### Setting the lattice parameter a of ZnS (P6_3mc) through the pressure

The question is at which pressure the lattice parameter a of ZnS (P6_3mc) reaches 3.7513 Å, within 0.0040 Å. It is answered by calculations with r2SCAN in the unnamed plane-wave code. At settings other than 0, 1.5, 3 and 4.5 GPa, no runs could be done.

At 0 GPa, the first calculation yields 3.8090 Å. The current result is too high, and pressure usually shortens the lattice parameters. This fixes the side on which the next setting is chosen. At 3 GPa the calculation gives 3.7639 Å. Drawing a straight line through the two most recent results gives an estimate of about 3.8 GPa. At the nearest available setting, 4.5 GPa, the value is 3.7437 Å. The target of 3.7513 Å falls between the results for 3 GPa and 4.5 GPa, two adjacent settings, and outside the tolerance of both. The result for 4.5 GPa, 3.7437 Å, is the closer. Connecting the two results by a straight line gives about 3.9 GPa as the point where the target is reached.